## Matching a target band gap within a set of films that contain zinc

We want to find, among 11 films that contain zinc, one whose band gap is 1.642 eV to within 0.090 eV. Each candidate is calculated in turn with PBEsol in VASP. Below is the mean nearest-neighbour distance of every candidate as obtained in earlier calculations.

| candidate | crystal structure | film | mean nearest-neighbour distance (Å) |
|---|---|---|---|
| Ti2ZnAg(110) | P4/mmm | 8.0 Å | 2.7138 |
| Zn4CdTe2Se3(11-20) | R3m | 4.2 Å | 2.4499 |
| ZnCdHgTe3(010) | Imm2 | 6.7 Å | 2.6950 |
| Zn3HgS4(11-20) | P3m1 | 9.6 Å | 2.3085 |
| ZnCdAsI(11-20) | R3m | 6.6 Å | 2.4892 |
| ZnCu3(110) | Pmmm | 6.3 Å | 2.5253 |
| ZnInNiBi(11-20) | P3m1 | 6.4 Å | 2.5365 |
| Ba2ZnO3(001) | C2/c | 6.2 Å | 2.1332 |
| ZnCu(110) | CsCl type | 12.3 Å | 2.5163 |
| ZnSnO3(0001) | R-3 | 4.7 Å | 1.9292 |
| LiZn(110) | CsCl type | 8.6 Å | 2.6130 |

Since earlier results for films that contain zinc show that those with a larger mean nearest-neighbour distance mostly have a smaller band gap, we let the mean nearest-neighbour distance guide which candidate comes next.

The first candidate is ZnCu(110), and its band gap comes out as 0.000 eV.

Below target. The next choice is Ba2ZnO3(001), with a smaller mean nearest-neighbour distance of 2.1332 Å. Its result is 2.201 eV.

From a straight line through the previous two points, the target should correspond to a mean nearest-neighbour distance near 2.2305 Å. Zn3HgS4(11-20), with 2.3085 Å, is the closest candidate left and comes out at 1.669 eV.

Since the result agrees with the target value, 1.642 eV, within the tolerance, this is the crystal we wanted.